**Reaching a target minimum direct gap in B6PN5 (R32) by varying the pressure**

To find the pressure at which B6PN5 (R32) has a minimum direct gap of 1.660 eV, within 0.010 eV, a series of GFN1-xTB calculations was run in tblite. Only the settings 0, 1, 2 and 4 GPa were available for the runs.

The first run, at 1 GPa, gives 1.726 eV. This is too high, and a single run does not show which direction to go, so a second run is made at 2 GPa. It gives 1.666 eV. This meets the target of 1.660 eV within the tolerance, so the search stops after two runs.